We look for the strain along [001] under uniaxial stress at which Si4Ge3SnC2 (Cm) has a uniaxial stress of 2.7 GPa. A deviation of up to 0.3 GPa is accepted. Each run is a GFN1-xTB calculation with tblite. The list of possible settings is fixed: -2, -1, +1 and +2 %. Runs at other settings are not possible.

Starting point: -1 %. This gives -1.8 GPa.

The search stands at a value that is too low. It is known that more stretching needs more tensile stress. Following that, the next setting is +2 %. It gives 3.5 GPa.

The target lies between the results at -1 % and +2 %. So the next run is at +1 %, between them. It gives 1.8 GPa.

The search ends without a match. The target, 2.7 GPa, falls between the results for the neighbouring settings +1 % and +2 %. Both miss it by more than the tolerance. +2 % comes closest, at 3.5 GPa. Interpolating linearly gives about +1.5 %.

The runs above are summed up in the next table. Rows follow the order of the runs.

| strain (%) | uniaxial stress (GPa) |
|---|---|
| -1 | -1.8 |
| 2 | 3.5 |
| 1 | 1.8 |